## The search for a specified maximum zone-centre phonon frequency without LO shift among crystals that contain iridium

We look among 10 crystals that contain iridium for one with a maximum zone-centre phonon frequency without LO shift of 270.52 cm⁻¹, within 7.00 cm⁻¹. The candidates are calculated one after the other with MACE-MPA-0, using MACE. The table below gives the mean atomic mass of each candidate, which is known in advance.

| candidate | structure | mean atomic mass (u) |
|---|---|---|
| Ni2Ir2SiGe | P-6m2 | 100.42 |
| LiGaIr4O8 | F-43m | 69.54 |
| Fe3Ni2Ir4Si3 | P-3m1 | 94.84 |
| NiIr4Si10 | I4/m | 73.89 |
| CoNi2Ir3Si3 | P3m1 | 93.03 |
| Al2CuAg2Ir | P-4m2 | 87.58 |
| IrMoSi | half-Heusler | 105.42 |
| CuAgPtIr | P3m1 | 139.68 |
| IrMo | Pmma | 144.09 |
| Al4Ni2RhIr | Pmm2 | 65.06 |

Earlier results for crystals that contain iridium show that those with a higher mean atomic mass mostly have a lower maximum zone-centre phonon frequency without LO shift. This guides the choice of the next candidate.

Starting with Ni2Ir2SiGe, we obtain a maximum zone-centre phonon frequency without LO shift of 333.80 cm⁻¹. Since the value exceeds the target, the next candidate should have a higher mean atomic mass. This is CuAgPtIr, at 139.68 u, which yields 193.76 cm⁻¹. That is too low, so the next candidate is a crystal with a lower mean atomic mass: IrMoSi, whose mean atomic mass is 105.42 u. It gives 269.54 cm⁻¹. That matches the target, 270.52 cm⁻¹, and the search ends here.